Here I looked for the share of Hg replaced by Cd that gives HgTe (zinc blende) a density of 6.41 g/cm³, allowing a deviation of 0.10 g/cm³. All runs used PBEsol in GPAW. Keep in mind that we can only run the calculations at 0, 25, 50, 75 and 100 %, so the answer has to be one of those settings.

At 25 %, the starting point, the result is 7.40 g/cm³.

Too high so far. To see which way the value moves, a second run was made at 50 %, with the result 6.90 g/cm³.

A linear estimate from the last two runs suggests 75 %. I ran the nearest available setting, 75 %, and got 6.40 g/cm³.

This is close enough to the target of 6.41 g/cm³, and the search ends after three runs.